### The minimum direct gap of crystals that contain carbon and the search for a target value

The question is which of 15 crystals that contain carbon has a minimum direct gap within 0.20 eV of 1.06 eV. Calculations with revTPSS in VASP 6.6.1 are made for one candidate after another.

For each candidate, the volume per atom is available from earlier calculations. The table that follows gives these values.

```
candidate    structure  volume per atom (Å³)
Si3SnC4           P3m1                 11.70
Ga2CS             P3m1                 16.07
SiC           wurtzite                 10.34
HfC        zinc blende                 15.75
SiC        zinc blende                 10.34
Si2GeC3           P3m1                 10.80
LaCN2Cl         P2_1/m                 15.94
Si3PbC4           P3m1                 12.11
Si3CO8            C2/m                  7.72
SiC                R3m                 10.33
SiC7             P-43m                  6.86
MgCN2             R-3m                 10.98
Si2PbC3           P3m1                 12.76
SnC        zinc blende                 16.22
SnC           wurtzite                 16.18
```

The choice of candidates rests on earlier results for crystals that contain carbon. In these, the minimum direct gap is mostly smaller where the volume per atom is larger.

The first candidate is Si2GeC3. Its minimum direct gap comes out as 2.91 eV. Since the result is too high, HfC is chosen next for its larger volume per atom of 15.75 Å³. It yields 0.22 eV. A result that is too low calls for a smaller volume per atom. The candidate Si2PbC3 has 12.76 Å³. It yields 0.98 eV. The result meets the target of 1.06 eV within the tolerance. This crystal is the one sought, and the search ends after three runs.